Crystals that contain magnesium screened by electron mean free path at 300 K

Among 11 crystals that contain magnesium, a crystal with an electron mean free path at 300 K of 7.79 nm, within 0.50 nm, was sought. Candidates were calculated one after another with r2SCAN in the unnamed code. Values of the Drude plasma energy, taken from earlier calculations, were available for all candidates and are listed below.

| candidate | structure | Drude plasma energy (eV) |
|---|---|---|
| Y3MgO | Pm-3m | 2.988 |
| BaMgIn3 | I-4m2 | 3.974 |
| SrMg2AlIn | I4mm | 4.847 |
| MgAuSn | half-Heusler | 6.747 |
| BaMgGa | P4/nmm | 3.252 |
| YMg | CsCl type | 4.171 |
| Mg2InN | R-3m | 5.103 |
| MgSc | CsCl type | 4.529 |
| MgZr3 | I4/mmm | 2.340 |
| Mg2Cd | antifluorite | 7.255 |
| Lu3MgO | Pm-3m | 3.415 |

In earlier results for crystals that contain magnesium, those with a higher Drude plasma energy had mostly shown a longer electron mean free path at 300 K. The candidates were selected on this basis.

1. Calculation began with SrMg2AlIn, whose electron mean free path at 300 K came out at 9.45 nm.
2. A result that high called for a lower Drude plasma energy. The next candidate, YMg, with a Drude plasma energy of 4.171 eV, gave 4.07 nm.
3. Following a straight line through the two latest results, the target lay at a Drude plasma energy of about 4.638 eV. MgSc, at 4.529 eV, was the nearest of those left and gave 5.41 nm.

After three runs, the search was closed with no crystal found. The guiding rule and the earlier results placed the Drude plasma energy of the wanted crystal between 4.529 eV and 4.847 eV. No candidate left to try lay in this interval. The nearest value obtained was 9.45 nm, for SrMg2AlIn.